This part of the report searches for the share of Se replaced by Te that gives WMoSe4 (single layer) a band gap of 1.53 eV, within 0.02 eV, based on calculations with LDA in FLEUR. The crystal structures used here had already been relaxed with PBEsol before these calculations were carried out. Only the settings 0, 25, 50, 75 and 100 % were available for the runs.

At 25 %, the first calculation gives 1.36 eV. As the value so far is too low and one run gives no direction, a second calculation at 0 % was carried out, with the result 1.54 eV. As this falls within the allowed deviation from 1.53 eV, the search stopped here, having taken two runs in total. If one interpolates between the runs, the value of exactly 1.53 eV would lie at about 1.4 %.